### Locating a crystal with a chosen longitudinal speed of sound among crystals of space group I4mm

Aim of this experiment: find, among 13 crystals of space group I4mm, one with a longitudinal speed of sound of 5.5 km/s (tolerance 0.2 km/s). Method: PET-OMat-S in UPET, one candidate after the other. Earlier calculations already give the mean nearest-neighbour distance for every candidate. These values are collected in the following table.

| candidate | mean nearest-neighbour distance (Å) |
|---|---|
| Ti2NbCN2 | 2.1227 |
| InFeMo | 2.6039 |
| BaCuSn3 | 2.8739 |
| SrPtSi3 | 2.6062 |
| Hf2Ti2NbN5 | 2.1774 |
| CoNiPtSi6 | 2.3524 |
| NiIrRu | 2.6147 |
| NaRhGe3 | 2.6111 |
| ZrTiAl6 | 2.7894 |
| Ti2MoCN2 | 2.0947 |
| HfPdBi | 2.9108 |
| TmFe2SiGe | 2.4315 |
| HfTiNbN3 | 2.1551 |

For crystals of space group I4mm, earlier results indicate that the longitudinal speed of sound is mostly lower when the mean nearest-neighbour distance is larger. The next candidate is chosen with this in mind.

The first candidate is NaRhGe3. Its longitudinal speed of sound comes out as 3.9 km/s. The value falls short of the target. A candidate with a smaller mean nearest-neighbour distance is CoNiPtSi6 (2.3524 Å), and its result is 5.7 km/s. The search is complete: this is the crystal we were after, found after two runs.